Selecting one of the crystals that contain sodium by band gap

Which of 13 crystals that contain sodium has a band gap of 0.8 eV, within 0.2 eV? I calculated the band gap with G0W0@PBE in VASP 6.6.1, one candidate at a time. All calculations start from structures that I relaxed earlier with PBEsol. For all candidates, the mean atomic mass was known beforehand. It is listed here.

```
candidate   structure  mean atomic mass (u)
RbNaLi2Se4      P-6m2                  54.8
NaTaO3         P4/mbm                  50.4
Na2Li2TeSe        R3m                  44.4
Na2LiN3O6        Imm2                  15.9
NaSrIn3P4       P-43m                  64.3
Na3BrCl2        P-3m1                  36.6
NaTaN2           R-3m                  58.0
NaRhO2           R-3m                  39.5
NaAgCl2          R-3m                  50.4
NaAsF6          Fm-3m                  26.5
Cs2NaScI6       Fm-3m                 109.5
NaN3             R-3m                  16.3
NaHO             Pbcm                  13.3
```

I relied on a trend seen in earlier results for crystals that contain sodium: where the mean atomic mass is higher, the band gap mostly falls.

1. A first run for NaTaO3 gives 3.5 eV.
2. Since the result is too high, the next candidate has a higher mean atomic mass. I chose NaSrIn3P4 (64.3 u), which gives 0.7 eV.

This crystal is the one I was looking for.